Target: a minimum direct gap of 0.7 eV, within 0.1 eV, among 11 crystals of space group Imm2. Candidates were calculated one by one with r2SCAN+D3(BJ) in VASP 6.6.1.

For each candidate, the mean nearest-neighbour distance from earlier calculations is as follows:

```
candidate  mean nearest-neighbour distance (Å)
W3MoS8                                    2.40
InB3As2N2                                 1.78
In3As2P                                   2.58
WMo3Te2S6                                 2.45
Al3Sb2P                                   2.47
NaLiC2                                    1.82
Mo2Se3S                                   2.48
Hf2SeS3                                   2.56
ZnCdSn2O4                                 2.09
AgNO2                                     1.51
Al3SbAs2                                  2.48
```

The choice is guided by earlier results for crystals of space group Imm2: in these, a larger mean nearest-neighbour distance usually comes with a smaller minimum direct gap. Starting with Al3Sb2P, we obtain 1.1 eV. Above the target, hence a larger mean nearest-neighbour distance: In3As2P, with 2.58 Å, gives 0.4 eV. Linearly, the target should lie at a mean nearest-neighbour distance of about 2.53 Å. The nearest remaining crystal is Hf2SeS3 (2.56 Å), which gives 0.6 eV. So this is the one, and the search is complete after three runs.